Our goal here: a density of 5.237 g/cm³ for GaInSe2 (R3m), within 0.008 g/cm³, by choosing the right strain along [1-100] under uniaxial stress. All runs are done with r2SCAN+D3(BJ) in VASP. Runs can only be done at the following settings: 0, +1.5, +3 and +4.5 %.

The first setting is 0 %, which gives 5.295 g/cm³. It helps to remember that stretching a crystal usually lowers its density. Our value is too high, so +3 % is the next setting on the right side, and it gives 5.219 g/cm³.

The target lies between the results at 0 % and +3 %, so we try +1.5 %, which lies in between. It gives 5.260 g/cm³. The search ends without a match. The results for +1.5 % and +3 %, which sit next to each other, bracket the target of 5.237 g/cm³, yet both miss it by more than the tolerance. +3 % is closer, at 5.219 g/cm³, and a linear estimate puts the target at about +2.3 %.

For reference, here are all of the runs in the order they were carried out.

```
strain (%)  density (g/cm³)
0                     5.295
3                     5.219
1.5                   5.260
```